**Matching a target net spin moment per atom within crystals of three elements**

Which of 8 crystals of three elements has a net spin moment per atom of 0.482 μB, within 0.050 μB? The net spin moment per atom is calculated with r2SCAN in VASP 6.6.1, one candidate at a time. The structures were not relaxed with the method used here but were obtained earlier with PBEsol.

For each candidate, the table lists the density of states near the Fermi level obtained in earlier calculations.

```
candidate         DOS within 0.2 eV of the Fermi level (states/eV per atom)
Fe6NiGe (P4/mmm)                                                      0.669
VTeO (Pmn2_1)                                                         0.322
Co3PdB2 (Fmm2)                                                        0.652
Mn2PI (R-3m)                                                          0.521
CoNiPt2 (Cm)                                                          0.903
CoCuPt (P3m1)                                                         0.804
YTiO3 (P6_3/mmc)                                                      0.441
LaCoO3 (Imma)                                                         0.098
```

The choice is guided by a trend seen in earlier results for crystals of three elements: where the density of states near the Fermi level is higher, the net spin moment per atom is mostly larger.

The search begins with Co3PdB2, and the result is 0.710 μB. The last value is too high. Choosing a lower density of states near the Fermi level leads to Mn2PI, with a density of states near the Fermi level of 0.521 states/eV per atom, which gives 1.556 μB. With Mn2PI, the value went in the wrong direction. The density of states near the Fermi level evidently does not decide the result on its own, and the search goes on. Since the value exceeds the target, we turn to a crystal with a lower density of states near the Fermi level, LaCoO3 (0.098 states/eV per atom). Its result is 0.400 μB. This is too low, so a crystal with a higher density of states near the Fermi level is taken next: VTeO, with 0.322 states/eV per atom. It gives 0.513 μB. The search ends here after four runs: this crystal meets the target.